At which pressure does the density of Tl6SiGeF14 (Cmmm) reach 7.87 g/cm³, within 0.04 g/cm³? We answer this with r2SCAN calculations in VASP. We can run the calculation at 0, 1.5, 3, 4.5 and 6 GPa, but not at any other setting.

A first run at 6 GPa yields 8.06 g/cm³.

The value so far is too high. Since pressure raises the density, the next run moves to 3 GPa. It gives 7.68 g/cm³.

Drawing a straight line through the last two points gives about 4.5 GPa. The nearest setting we can use, 4.5 GPa, yields 7.88 g/cm³.

The result is close enough to 7.87 g/cm³, and no further runs are needed.